Which of 11 crystals that contain gallium has a formation energy of -0.1911 eV/atom, within 0.0100 eV/atom? I calculate the formation energy one candidate at a time with rev-vdW-DF2 in CP2K.

Earlier calculations give the mean nearest-neighbour distance of each candidate:

| candidate | structure | mean nearest-neighbour distance (Å) |
|---|---|---|
| Al3GaInSb5 | Cm | 2.708 |
| GaInN2 | R-3m | 2.231 |
| Al3GaSb4 | Amm2 | 2.695 |
| AlGaW2S8 | Cm | 2.339 |
| AlGaSbAs | R3m | 2.544 |
| GaPt2 | P-62m | 2.655 |
| GaSbTe2Se | Imm2 | 2.973 |
| AlGa2AsN2 | C222_1 | 2.053 |
| GaGeSbTe4 | R3m | 2.925 |
| Al2Ga2SbAs3 | P-4m2 | 2.521 |
| Ga2AsBr | Pmn2_1 | 2.522 |

Among crystals that contain gallium, a larger mean nearest-neighbour distance has mostly gone with a higher formation energy in earlier results. This guides which candidate I try next.

First, GaSbTe2Se: -0.1506 eV/atom.

Too high. I pick GaGeSbTe4, with a smaller mean nearest-neighbour distance of 2.925 Å, and get -0.0876 eV/atom.

The result of GaGeSbTe4 moved away from the target, against the rule of thumb, so the mean nearest-neighbour distance is not all that counts. Since that is too high, Al3GaInSb5 is run next for its smaller mean nearest-neighbour distance (2.708 Å). It gives -0.1609 eV/atom.

A linear estimate places the target at about 2.619 Å in mean nearest-neighbour distance. Among the remaining crystals, GaPt2 (2.655 Å) is nearest. Its result is -0.4250 eV/atom.

That is too low, so I turn to a crystal with a larger mean nearest-neighbour distance: Al3GaSb4, at 2.695 Å. It gives -0.1916 eV/atom.

This is the crystal I was looking for, so the search ends here.